Finding the biaxial strain in the (001) plane for a target maximum zone-centre phonon frequency without LO shift in TaAgO3 (cubic perovskite)

This search concerns TaAgO3 (cubic perovskite) and its maximum zone-centre phonon frequency without LO shift. The target is 532 cm⁻¹, with a tolerance of 6 cm⁻¹. The setting to vary is the biaxial strain in the (001) plane, and the runs use CHGNet 0.3.0 in the chgnet package. We can run calculations at the following settings only: -3, -2, -1 and 0 %.

The first run is at −2 %. It gives 585 cm⁻¹. The result is above the target. A single run gives no direction. So a second run follows at −3 %, and it gives 635 cm⁻¹. A straight line through the two latest runs suggests about −0.9 %. The run is made at −1 %, the closest available setting. It gives 532 cm⁻¹. This is within the tolerance of the target. The search stops here.